The target was a density of 6.67 g/cm³, within 0.01 g/cm³, for Ba2NbFeO6 (P4/mmm), to be reached by choosing the biaxial strain in the (001) plane. The calculations were done with PBEsol in VASP 6.6.1. Runs were possible only at -2, -1, 0, +1 and +2 %.

The search began at -1 %, which gave 6.61 g/cm³. The value so far was too low. Since stretching a crystal usually lowers its density, the next run used -2 %, which gave 6.67 g/cm³. Since this lay within the tolerance, the search was complete.